Selection of a crystal by ionisation energy from films that contain indium

We sought, among 12 films that contain indium, a crystal with an ionisation energy of 4.36 eV to within 0.07 eV. Candidates were calculated one after another with PBEsol using SIESTA.

For each candidate, the mean nearest-neighbour distance is already available from earlier calculations and is given in the table below.

| candidate | crystal structure | film | mean nearest-neighbour distance (Å) |
|---|---|---|---|
| AlInSbN(11-20) | P3m1 | 3.9 Å | 2.083 |
| KMg3In2Bi3(100) | – | 7 Å, In at the surface | 3.040 |
| InTlI2(010) | – | 12 Å, Tl at the surface | 3.268 |
| InAlSb2(11-20) | R3m | 8.9 Å | 2.715 |
| In2O3(0001) | R-3c | 4.9 Å | 2.052 |
| GaInO3(10-10) | P6_3/mmc | 8.6 Å | 1.980 |
| GaInSb2(11-20) | P3m1 | 6.7 Å | 2.707 |
| GaInP2(11-20) | P3m1 | 10.0 Å | 2.405 |
| InSb(11-20) | wurtzite | 4.7 Å | 2.798 |
| Ga2InSbAs2(11-20) | P3m1 | 8.5 Å | 2.542 |
| GaInSbAs(11-20) | R3m | 4.4 Å | 2.547 |
| CaIn2P2(11-20) | P6_3/mmc | 4.0 Å | 2.564 |

Earlier results for films that contain indium show that those with a larger mean nearest-neighbour distance mostly have a lower ionisation energy. This trend was used to guide the choice among the candidates.

1. For GaInSb2(11-20), the first candidate, the calculation yields 4.83 eV.
2. Since the result is too high, KMg3In2Bi3(100), whose mean nearest-neighbour distance is larger at 3.040 Å, was calculated next, giving 4.35 eV.

The result lies within the tolerance, and this crystal is therefore the one sought.